The question was at which strain along [001] under uniaxial stress the mean nearest-neighbour distance of Ni8Si3Ge (Pm) would reach 2.304 Å, within 0.002 Å, and we answered it with PET-OMAD-S calculations in UPET 0.3.1. Only the settings -3.6, -2.4, -1.2 and 0 % are admissible for the calculations.

To begin with we ran at 0 %, and the result was 2.311 Å. Since stretching a crystal usually moves its atoms apart, and our value was too high, we went to -2.4 % next. It came out at 2.295 Å. From the last two runs, a linear estimate gave about -1.1 %. We could not run exactly there, so we took -1.2 % and got 2.304 Å. That landed within the tolerance, which ended the search.